At which pressure does the lattice parameter b of HfWO5 (Pmn2_1) come to 3.91 Å, within 0.01 Å? Calculations with PET-MAD-S 1.6, run in UPET, are used to settle this. No runs can be made between the listed settings, which are 0, 2.5, 5 and 10 GPa.

The initial run is made at 0 GPa and returns 3.93 Å. The value obtained so far is too high. Because pressure usually shortens the lattice parameters, the search moves to 2.5 GPa, which gives 3.91 Å. This meets the target within the allowed tolerance, and the search ends with two runs in total.